# Finding the biaxial strain in the (001) plane at which HfVO4 (Pc) reaches a given volume per atom

Here it is shown how the biaxial strain in the (001) plane can be found at which the volume per atom of HfVO4 (Pc) equals 10.18 Å³ to within 0.02 Å³. Each run is a calculation with r2SCAN in VASP 6.6.1. The choice of settings is limited, since a run can be set up only at -3, -2, -1 and 0 %.

At 0 %, the first run gives 10.52 Å³.

So far the result is too high. It is known that stretching a crystal usually gives it more volume. Accordingly, -2 % is tried next, and 10.29 Å³ is obtained.

From the last two runs, a straight line gives about -3.0 % for the target. The closest available setting, -3 %, is chosen, and 10.18 Å³ is found.

The required accuracy has been reached, and the search is finished with three runs.